## Al2GaInO6 (R3): finding the biaxial strain in the (0001) plane that gives a chosen minimum direct gap

We seek the biaxial strain in the (0001) plane at which the minimum direct gap of Al2GaInO6 (R3) comes to 4.402 eV, within 0.020 eV. Each run is a calculation with HSE06@PBE in GPAW. A separate relaxation with PBE supplied the crystal structures. Runs are possible at -0.8, 0, +0.8 and +1.6 % and at no other setting.

A first calculation at 0 % gives 4.507 eV. This is too high. One run does not show which way to go, so a second run follows at -0.8 %. It gives 4.599 eV. A straight line through the last two runs reaches the target at about +0.91 %. The nearest available setting is +0.8 %, and it gives 4.406 eV. The result falls within the tolerance around the target. The search is complete after three runs.